For K4ZnP2 (R-3m), the biaxial strain in the (0001) plane is varied until the calculated minimum direct gap equals 1.09 eV within 0.01 eV. All runs use PBEsol in GPAW 26.7.0. Calculations are available only at the settings 0, +1.5, +3 and +4.5 %.

The search begins at +1.5 %, where the result is 1.04 eV. This is too low. A single run does not show which way the setting should move, so a second run is made at +3 %. It gives 0.98 eV.

From the last two runs, a linear estimate puts the target at roughly +0.2 %. At 0 %, the nearest setting available, the result is 1.09 eV. The result falls within the tolerance, which ends the search after three runs.